In this exercise, the strain along [0001] under uniaxial stress is varied until the maximum zone-centre phonon frequency without LO shift of ZrMoN2 (P-6m2) lies within 2 cm⁻¹ of 611 cm⁻¹. The maximum zone-centre phonon frequency without LO shift is calculated with PET-MAD-S 1.6 in UPET 0.3.1. Keep in mind that calculations are possible at -1.2, 0, +1.2 and +2.4 % only.

At 0 %, the first run gives 627 cm⁻¹. At this point the result is too high, but one run cannot show the direction. A second run at -1.2 % yields 640 cm⁻¹. Next, a linear estimate from the last two runs gives about +1.5 %, so the run is made at +1.2 %. It gives 611 cm⁻¹. With this, the result is within the tolerance and we stop after three runs.